For In3AsP2 (Cm), the share of In replaced by Al is sought that gives a formation energy of -0.5219 eV/atom, with a tolerance of 0.0200 eV/atom. All runs use PBE in CP2K. Only the settings 0, 33.3, 50, 83.3 and 100 % are available for the calculations.

At 50 % the first result is -0.4104 eV/atom. This is too high. As the direction is not yet known, a second run is made at 100 %, giving -0.6095 eV/atom. Estimate (straight line through the last two runs): about 78 %. Next run at 83.3 %, nearest available. Result: -0.5336 eV/atom. With this result inside the tolerance, the search is concluded.